Biaxial strain in the (100) plane needed for a target density in InBSb2 (P-4m2)

Goal: find the biaxial strain in the (100) plane at which InBSb2 (P-4m2) has a density of 5.855 g/cm³, within 0.007 g/cm³. We use PBE+D4 calculations in CP2K 2026.2. Values are available at 0, +1, +2 and +3 %. Other settings have no entries.

At +3 %, the first run gives 5.777 g/cm³. The current value is too low. The next setting is +2 %, because stretching a crystal usually lowers its density. The result is 5.806 g/cm³.

Drawing a straight line through the last two results puts the target near +0.3 %. The closest setting we can use is 0 %. The result is 5.919 g/cm³. A linear estimate from the last two runs gives about +1.1 %. We run at the nearest setting, +1 %, and get 5.858 g/cm³. This is within the tolerance. The search ends here.